# Finding the strain along [100] under uniaxial stress that gives SnSiO4 (C222_1) the wanted volume per atom

At which strain along [100] under uniaxial stress does the volume per atom of SnSiO4 (C222_1) reach 17.736 Å³, within 0.020 Å³? We answer this with SevenNet-l3i5 calculations in SevenNet 0.13.0. The workflow accepts only 0, +0.8, +1.6 and +2.4 % as settings, so the answer has to come from this list.

We start at +2.4 % and get 17.880 Å³.

So far the result is too high. We know that stretching a crystal usually gives it more volume, so the next run uses +0.8 % and gives 17.617 Å³.

From the last two runs, a linear estimate gives about +1.52 %. The nearest setting we can use is +1.6 %, and it gives 17.747 Å³.

The result falls within the tolerance, and we stop after three runs.